At which pressure does the lattice parameter c of BiSbO4 (P-4m2) reach 5.5443 Å, within 0.0200 Å? PET-OMAD-S calculations in UPET answer this. The accessible settings are limited to 0, 5, 10 and 15 GPa.

Starting at 0 GPa, the value is 5.7117 Å. So far the result is too high. Because pressure usually shortens the lattice parameters, the search moves to 5 GPa. The result there is 5.6026 Å. A straight line through the last two runs reaches the target at about 7.7 GPa. The nearest available setting, 10 GPa, gives 5.5006 Å. No setting meets the tolerance. The results for 5 GPa and 10 GPa bracket the target of 5.5443 Å, but neither lies within tolerance. The closest is 10 GPa, at 5.5006 Å. A straight line between the two results reaches 5.5443 Å at about 7.9 GPa.